The aim is to find the pressure at which CaSnO3 (R-3) has a volume per atom of 13.106 Å³, to within 0.050 Å³. The runs use rigid-ion Morse in LAMMPS. Keep in mind that runs are restricted to 0, 3, 6, 9 and 12 GPa.

Run one is at 0 GPa and yields 13.373 Å³. So far the result is too high. We know that pressure lowers the volume per atom. That points to 3 GPa, which gives 13.096 Å³. That is within the tolerance, so the search stops here.